This memo sets out a search for the pressure giving Ga2In4As5P (P3m1) a lattice parameter a of 4.2173 Å within 0.0050 Å, using MACE-MPA-0 calculations in MACE. Only the settings 0, 1.5, 3 and 4.5 GPa are available for calculation.

At 0 GPa the result is 4.2514 Å. The value so far is too high. Since pressure usually shortens the lattice parameters, the next setting is 1.5 GPa, on the side this indicates. It gives 4.2148 Å. The value falls within tolerance, which concludes the search after two runs. By interpolation between the runs, the value would be exactly 4.2173 Å at roughly 1.40 GPa.